# Finding the biaxial strain in the (0001) plane at which AlGaO3 (R3m) has a given effective hole mass

The task is to find the biaxial strain in the (0001) plane at which AlGaO3 (R3m) has an effective hole mass of 0.79 mₑ. A deviation of 0.01 mₑ is allowed. Each run is a calculation with PBEsol, done in VASP. The runs can be done at -2, -1, 0, +1 and +2 %. No other settings are possible.

The first setting is −2 %. The value there is 0.83 mₑ. Step 2. The value from the first run is too high. That run used an end setting, so all remaining settings lie on one side of it. We take 0 % next. The result is 0.76 mₑ. By a linear estimate, the target is reached at about −0.9 %. We take −1 %, the nearest setting. The run gives 0.79 mₑ. This meets the target of 0.79 mₑ within the tolerance. The search took three runs.